**Which of the crystals that contain gallium has the wanted minimum direct gap?**

Which of these 10 crystals that contain gallium has a minimum direct gap of 3.88 eV, within 0.10 eV? To answer that, the candidates were calculated one at a time with PBEsol in VASP. Previous calculations provide the volume per atom of all candidates, as follows:

```
candidate    structure  volume per atom (Å³)
Ga7As3P4            R3                 21.13
GaBO3             R-3c                  8.62
Al3Ga3As4P2       P3m1                 21.93
Zn2Al3GaO8        R-3m                  9.71
Li3GaPbTe4       P-43m                 30.44
AlGa6Sb7          Imm2                 28.66
AlGaSbP           P3m1                 24.27
BaCaGa4O8         Imm2                 13.83
Ga4InAs3P2         R3m                 22.68
Ga2O3             C2/m                 10.58
```

For crystals that contain gallium, earlier results suggest a trend: the volume per atom and the minimum direct gap tend to move in opposite directions, so those with a larger volume per atom mostly have a smaller minimum direct gap. This guides which one to pick.

Starting with Ga7As3P4, the calculated minimum direct gap is 1.21 eV.

Since the value falls short, the next candidate is GaBO3, whose volume per atom of 8.62 Å³ is smaller. The result is 4.16 eV.

From a linear estimate based on the last two results, a volume per atom of about 9.81 Å³ is needed. Among the remaining crystals Zn2Al3GaO8, at 9.71 Å³, is nearest to that. It gives 3.55 eV.

So the search ends here with no hit. It is worth seeing how that conclusion is reached. The results and the guiding rule together say the wanted crystal should have a volume per atom between 8.62 Å³ and 9.71 Å³, and when I checked the candidates we had not run yet, none of them fell between those values. The closest result was GaBO3's, at 4.16 eV.